Using optB88-vdW in SIESTA, we calculate the maximum atomic spin moment of 9 crystals of two elements in sequence until one reaches 2.3 μB within 0.1 μB. The table lists the density of states near the Fermi level for every candidate, taken from previous calculations.

| candidate | structure | DOS within 0.2 eV of the Fermi level (states/eV per atom) |
|---|---|---|
| CoAg3 | Cu3Au type | 1.411 |
| FeO | P4_2/mmc | 0.994 |
| CuCl2 | R-3m | 1.137 |
| CoNi | R-3m | 1.137 |
| FeGe | P6/mmm | 0.810 |
| TiCl3 | R-3 | 0.713 |
| CrTe2 | P-3m1 | 0.523 |
| CrS2 | P-3m1 | 0.637 |
| CrSe2 | P-3m1 | 0.589 |

For crystals of two elements, a smaller maximum atomic spin moment has mostly been found together with a higher density of states near the Fermi level, and the selection relies on this. First, CrSe2 is calculated, yielding 2.6 μB. This is too high, so a crystal with a higher density of states near the Fermi level follows: CrS2, with 0.637 states/eV per atom. It gives 2.3 μB. CrS2 meets the target with 2.3 μB, after two runs.